Which of 14 crystals of space group Cm has a density of 6.5 g/cm³, within 0.1 g/cm³? The density is calculated with r2SCAN in VASP, one candidate at a time.

The table gives the known mean atomic mass for every candidate.

| candidate | mean atomic mass (u) |
|---|---|
| AlGa2In3Te6 | 106.4 |
| Ga2In2SbAsP2 | 78.5 |
| Mg2Zn3CdO6 | 37.8 |
| Sc5InN6 | 35.3 |
| Y2AlGa3N6 | 41.5 |
| Zn3SeS2 | 56.5 |
| Ti4Al3Mo | 46.0 |
| Al12SbAs2P9 | 36.4 |
| In3AsPN | 77.4 |
| VCrB2 | 31.1 |
| GePb6C | 166.0 |
| Zr7HfS4 | 78.8 |
| Al2Ga4SbAs3P2 | 61.8 |
| Ge3PbTe4 | 116.9 |

Guide: for crystals of space group Cm, earlier results show a higher density mostly where the mean atomic mass is higher. For Sc5InN6, tried first, the density comes out at 4.3 g/cm³. Too low. Next is Zr7HfS4, whose mean atomic mass is higher (78.8 u). Result: 6.5 g/cm³. This is the crystal sought. The search took two runs.